# Biaxial strain in the (110) plane at which CoSi2 (fluorite) attains the wanted mean nearest-neighbour distance

At which biaxial strain in the (110) plane does the mean nearest-neighbour distance of CoSi2 (fluorite) come to 2.3087 Å, within 0.0004 Å? This is answered by PBEsol calculations carried out in the unnamed code. Calculations can be carried out only at 0, +1, +2 and +3 %.

Starting at 0 %, the result is 2.3002 Å. It is known that stretching a crystal usually moves its atoms apart. With the current value too low, +1 % was therefore chosen next, and 2.3030 Å was obtained. A straight line through the last two runs reaches the target at about +3.0 %. The nearest available setting is +3 %, which gives 2.3087 Å. The target of 2.3087 Å is thus met within the tolerance, and the search is concluded after three runs.